The search covers 12 crystals that contain sulfur. The target is an effective electron mass of 0.898 mₑ with a tolerance of 0.030 mₑ, and each candidate is calculated singly with r2SCAN in the unnamed plane-wave code. The table below lists the minimum direct gap for each candidate. These values come from earlier calculations.

```
candidate    structure  minimum direct gap (eV)
SrAg2S2       I4_1/amd                      2.5
Zn3Hg2SeS4       I-4m2                      0.7
LaSO              Cmce                      2.4
LiTa2AgS6           R3                      1.2
Na2GaInS4          I-4                      2.8
SrWS4           I4_1/a                      1.5
Cd4Te2SeS         P3m1                      0.6
AlGaS3             R-3                      2.3
GeS2             I-42d                      3.1
Sc4S3O3           P2/m                      0.5
AuBS2            I-42d                      2.0
Zn4Cd2Te3S3         Cm                      1.0
```

In crystals that contain sulfur, the effective electron mass has mostly increased with the minimum direct gap in earlier results. The search relies on this tendency when choosing candidates.

AlGaS3 is calculated first. The result is 0.671 mₑ. The result is below the target. Moving to a larger minimum direct gap leads to GeS2, whose minimum direct gap is 3.1 eV. The calculation gives 0.874 mₑ. It meets the target of 0.898 mₑ within the tolerance. The search ends after two runs.